Out of 15 crystals of three elements, which one comes to an elastic constant C44 of 41.4 GPa, within 5.0 GPa? We check the candidates one after another with PBEsol in VASP.

Previous calculations provide a starting point: the volume per atom of each candidate, shown here.

| candidate | volume per atom (Å³) |
|---|---|
| Ga5AsP4 (I-4) | 20.55 |
| In2CuAu (P-3m1) | 20.04 |
| TaAlC2 (P6_3mc) | 12.90 |
| HfTiSi (P4/nmm) | 16.72 |
| TiNbSi (P3m1) | 16.75 |
| Zr3CN2 (I4/mmm) | 12.13 |
| In3SbP2 (I-4m2) | 28.28 |
| VRuSb (half-Heusler) | 17.76 |
| BaGeF6 (R-3m) | 13.68 |
| LaAlSi (I4_1md) | 22.23 |
| Mg3ZnO4 (Pm-3m) | 9.45 |
| SrAuSb (P6_3/mmc) | 27.33 |
| AlFe2W (Heusler) | 12.16 |
| AlGaSe3 (R3c) | 20.79 |
| Ga4Sb3P (P-43m) | 26.26 |

Earlier results for crystals of three elements offer a useful guide: those with a larger volume per atom mostly have a lower elastic constant C44. The search begins with HfTiSi, giving 95.0 GPa. The result is above the target, so we turn to a crystal with a larger volume per atom, namely LaAlSi (22.23 Å³), which gives 68.0 GPa. A straight line through the last two results puts the target at a volume per atom of about 27.66 Å³. Of the crystals left, SrAuSb comes closest, at 27.33 Å³, and it gives 24.0 GPa. The last two results, joined by a straight line, reach the target at a volume per atom of about 25.31 Å³. Among the remaining crystals, Ga4Sb3P is nearest with 26.26 Å³, giving 42.5 GPa. With this result, the search is over: this is the crystal we wanted, found after four runs.